Which pressure gives MgZnO2 (P3m1) the wanted minimum direct gap

Calculations with G0W0@PBE in ABINIT serve to determine the pressure at which MgZnO2 (P3m1) reaches a minimum direct gap of 3.39 eV, within 0.02 eV. PBEsol was used beforehand to relax the crystal structures. The accessible settings are limited to 0, 2.5, 5 and 10 GPa, and no intermediate values can be run.

The search starts at 10 GPa, which gives 3.68 eV. With the first run at the end of the available range and its result too high, all remaining candidates lie on one side. 5 GPa is tried next and gives 3.54 eV. Using a straight line through the last two runs, the estimate is about −0.4 GPa. The nearest setting, 0 GPa, yields 3.38 eV. The search is complete, since this value is within the tolerance.